For Ge (diamond), we look for the share of Ge replaced by C that gives a shear modulus of 49.7 GPa within 9.0 GPa. Each run is a calculation with r2SCAN in the unnamed code. Only the settings 0, 25, 50, 87.5 and 100 % can be used in the calculations.

The run at 100 % serves as a starting point and gives 548.8 GPa. An initial value above the target, obtained at the limit of the range, left settings on only one side to try. Next was 50 %: 162.0 GPa. From the last two runs, a linear estimate gives about 35 %. The next run is made at 25 %, the setting closest to it, with the result 77.5 GPa. The value moved toward the target without reaching it. Continuing in the same direction, 0 % gives 55.0 GPa. The result falls within the tolerance, and the search stops after four runs.